**The biaxial strain in the (001) plane at which ZrHf2GeO8 (P2/m) reaches a chosen mean nearest-neighbour distance**

The task is to find the biaxial strain in the (001) plane at which ZrHf2GeO8 (P2/m) has a mean nearest-neighbour distance of 2.0171 Å, to within 0.0004 Å. The mean nearest-neighbour distance is calculated with MACE-MPA-0 in MACE. Calculations can only be carried out at the following settings: -1.5, -1, -0.5 and 0 %.

We start at −1.5 %. The result is 2.0114 Å. The value so far is too low. Since stretching a crystal usually moves its atoms apart, the next setting to try is −1 %, which gives 2.0141 Å. A linear estimate based on the last two runs gives about −0.44 %. Running at the nearest setting, −0.5 %, yields 2.0168 Å. The search is therefore complete after three runs, with the result within the tolerance.